In this exercise, the strain along [11-20] under uniaxial stress is varied until the volume per atom of Si3Ge3N8 (P-6) equals 11.054 Å³ within 0.008 Å³. The values are calculated with PET-MAD-S 1.6+D3(BJ) using UPET. The admissible settings for a run are -3, -2, -1 and 0 %. No other values can be treated.

The calculation at 0 %, our starting point, gives 11.203 Å³. Because stretching a crystal usually gives it more volume, a result that is too high tells us on which side of the current setting to look. The next run uses −2 % and yields 11.102 Å³. From a linear estimate based on the last two runs, the target should be reached at about −3.0 %. The run at −3 %, the nearest possible setting, gives 11.052 Å³. This value is close enough to 11.054 Å³, and the search is complete after three runs.